The target is a transverse speed of sound of 3.681 km/s, within 0.080 km/s. There are 12 crystals of space group P2/m to choose from. Candidates are calculated one by one, using MACE-MPA-0 in MACE.

Earlier calculations give the mean nearest-neighbour distance of each candidate. The table lists them.

| candidate | mean nearest-neighbour distance (Å) |
|---|---|
| CrCoSn2 | 2.6358 |
| HfTiNb2N4 | 2.1741 |
| HfNb3 | 2.8489 |
| BaZrAl4Si2Ge2 | 2.5895 |
| Fe2NiPt | 2.6067 |
| LiZnGa2 | 2.7527 |
| PdPtS2 | 2.3425 |
| MnNiPdPt | 2.6781 |
| Ru5Si3Ge2 | 2.5451 |
| NaLiCo2O4 | 2.0273 |
| CrNiPdPt | 2.6666 |
| ScAlGa2N4 | 2.1096 |

The choice is guided by earlier results. In crystals of space group P2/m, the mean nearest-neighbour distance and the transverse speed of sound mostly move in opposite directions. A larger mean nearest-neighbour distance points to a lower transverse speed of sound. First comes LiZnGa2. Its result is 1.519 km/s. That is too low. So the next crystal should have a smaller mean nearest-neighbour distance. The choice is ScAlGa2N4, with a mean nearest-neighbour distance of 2.1096 Å. It gives 4.241 km/s. A straight line through the last two results puts the target at a mean nearest-neighbour distance of about 2.2419 Å. Among the crystals left, HfTiNb2N4 comes nearest, at 2.1741 Å. It gives 3.618 km/s. The search ends here. This crystal is the one sought.